Looking through films that contain indium for a crystal with a given surface energy

The task is to find, among 9 films that contain indium, a crystal with a surface energy of 0.290 J/m², within 0.050 J/m². Each candidate is calculated in turn with PBE in Quantum ESPRESSO 7.5. The table below lists the mean nearest-neighbour distance for every candidate, taken from earlier calculations.

```json
[
  {"candidate": "InAgAu3(11-20)", "crystal structure": "P3m1", "film": "9.2 Å", "mean nearest-neighbour distance (Å)": 2.7870},
  {"candidate": "GaIn5P6(10-10)", "crystal structure": "P31m", "film": "18.7 Å", "mean nearest-neighbour distance (Å)": 2.4909},
  {"candidate": "InAgSn(010)", "crystal structure": "Cm", "film": "8.5 Å", "mean nearest-neighbour distance (Å)": 2.8908},
  {"candidate": "AlGaIn2N4(010)", "crystal structure": "Cm", "film": "5.0 Å", "mean nearest-neighbour distance (Å)": 1.9425},
  {"candidate": "AlIn2Cu3O6(100)", "crystal structure": "C2/m", "film": "21.4 Å", "mean nearest-neighbour distance (Å)": 1.9022},
  {"candidate": "Al2In3P5(11-20)", "crystal structure": "R3m", "film": "8.2 Å", "mean nearest-neighbour distance (Å)": 2.4348},
  {"candidate": "In5As3P2(11-20)", "crystal structure": "R3m", "film": "6.5 Å", "mean nearest-neighbour distance (Å)": 2.6054},
  {"candidate": "AlInCu2Se4(11-20)", "crystal structure": "P-3m1", "film": "3.9 Å", "mean nearest-neighbour distance (Å)": 2.3780},
  {"candidate": "In2SbP(11-20)", "crystal structure": "P3m1", "film": "8.9 Å", "mean nearest-neighbour distance (Å)": 2.6274}
]
```

Earlier results give us a hint for films that contain indium. Those whose mean nearest-neighbour distance is larger mostly have a surface energy that is lower, so we pick candidates with that in mind.

We start with AlGaIn2N4(010), whose surface energy comes out as 1.512 J/m². We need to come down, so we try a larger mean nearest-neighbour distance: InAgAu3(11-20) at 2.7870 Å, which gives 0.633 J/m². With the result above the target, the next choice is InAgSn(010), which has a larger mean nearest-neighbour distance of 2.8908 Å. Its result is 0.275 J/m². This crystal is the one we were looking for, and the search stops here.